Which of the crystals that contain magnesium has the wanted formation energy

I was looking for one among 12 crystals that contain magnesium with a formation energy of -2.4611 eV/atom, to within 0.1000 eV/atom. Each candidate was calculated in turn in the unnamed plane-wave code using r2SCAN.

For each candidate, the volume per atom from earlier calculations is shown in the table.

```
candidate	structure	volume per atom (Å³)
Mg2Zn3SeS4	I-4m2	21.4
Mg4ZrHfO8	C2/m	11.8
La12Mg2InPb	P1	33.9
Mg2ZnAg	Heusler	17.7
Mg2ZnTl	F-43m	21.3
MgBiSbO6	P4_2nm	12.0
Ba4MgZr5O15	Cmmm	14.6
MgGaInO4	R3m	11.6
Mg2TaAlO6	Fm-3m	10.8
Mg2ZnO3	P6_3/mmc	11.1
RbMg2AsSe	I-4m2	32.1
MgBeSi2As4	I-4	21.2
```

Among crystals that contain magnesium, earlier results showed volume per atom and formation energy mostly rising together: a larger volume per atom usually meant a higher formation energy. This guided the choice.

First I calculated Mg2ZnAg. Its formation energy was -0.1345 eV/atom.

The result was above the target, so the next candidate needed a smaller volume per atom. I chose Mg2TaAlO6 (10.8 Å³), which gave -2.7043 eV/atom.

A linear estimate from the previous two results put the target at a volume per atom near 11.5 Å³. Next was MgGaInO4, whose volume per atom of 11.6 Å³ was the closest left, and it came out at -2.2518 eV/atom.

Too high, so I moved to a smaller volume per atom and tried Mg2ZnO3, whose volume per atom is 11.1 Å³. The result was -2.4656 eV/atom.

With this crystal inside the tolerance, the search was complete after four runs.